### Reaching a target band gap in HfO2 (rutile) by varying the biaxial strain in the (001) plane

The question addressed by these PBEsol calculations in FLEUR MaX-R8.1 is at which biaxial strain in the (001) plane the band gap of HfO2 (rutile) equals 3.844 eV, within a tolerance of 0.010 eV. Runs can be performed at -0.8, 0, +0.8 and +1.6 %, and at no settings in between.

The first run, at -0.8 %, gives 3.995 eV. The opening run sat at one end of the available settings, and the value it produced was too high. The remaining candidates all lie on one side, so +0.8 % comes next. Its result is 3.875 eV. Since the change was in the right direction but too small, the next calculation goes further, to +1.6 %, and gives 3.823 eV. Both neighbouring settings, +0.8 % and +1.6 %, miss the tolerance, although the target of 3.844 eV lies between their results. The search therefore reports +1.6 % as the closest, with 3.823 eV. Interpolating linearly between the two results gives an estimate of about +1.28 %.